### Selecting among crystals that contain carbon by density

Among 13 crystals that contain carbon, the one with a density of 2.5 g/cm³, within 0.3 g/cm³, was sought by calculating one candidate after another with r2SCAN in VASP 6.6.1.

Known values of the mean atomic mass for all candidates are collected in the following table.

\begin{tabular}{lrr}
\hline
candidate & structure & mean atomic mass (u) \\
\hline
HfTiC & R3m & 79 \\
LiCNO & R3m & 12 \\
HfNb2CrC4 & R3m & 58 \\
Zr3Hf2C5 & R-3m & 69 \\
Si6GeC5 & Pmm2 & 25 \\
Ta2Mo2CN & P2/m & 97 \\
HfNbPC & P4/mmm & 79 \\
Ti2VCrC4 & C2/m & 31 \\
TiNbCN & P-6m2 & 42 \\
Si3Ge2C & Cmc2\_1 & 40 \\
Ta2NbPC2 & Pm & 85 \\
Si4C & I-4m2 & 25 \\
WSiC2 & P6\_3mc & 59 \\
\hline
\end{tabular}

Since earlier results for crystals that contain carbon mostly pair a higher mean atomic mass with a higher density, candidates were chosen with this in mind.

The search begins with Ta2Mo2CN, which gives a density of 12.3 g/cm³. Being too high, the result leads to LiCNO, a candidate with a lower mean atomic mass of 12 u. Its calculation gives 1.9 g/cm³. Being too low, the result leads to Si4C, a candidate with a higher mean atomic mass of 25 u. Its calculation gives 2.6 g/cm³. The value is close enough to 2.5 g/cm³ to identify this crystal as the one sought, after three runs.